Finding the biaxial strain in the (0001) plane for a target mean nearest-neighbour distance in GaAs (wurtzite)

We look for the biaxial strain in the (0001) plane that brings the mean nearest-neighbour distance of GaAs (wurtzite) to 2.4257 Å (tolerance 0.0020 Å), calculating with PBEsol in VASP 6.6.1. Only the settings -1.5, -0.75, 0, +0.75 and +1.5 % are available for runs.

We start at +1.5 % and obtain 2.4644 Å. So far the result is too high. It is known that stretching a crystal usually moves its atoms apart, so +0.75 % is the next setting to try. It gives 2.4611 Å. The change was in the right direction but too small. A run at 0 % yields 2.4480 Å. A straight line through the last two runs reaches the target at about -1.28 %. The nearest available setting is -1.5 %, which gives 2.4248 Å. That is close enough to the target of 2.4257 Å, and no further runs are needed.

Below is the full list of runs described above, in chronological order.

```
strain (%)	mean nearest-neighbour distance (Å)
1.5	2.4644
0.75	2.4611
0	2.4480
-1.5	2.4248
```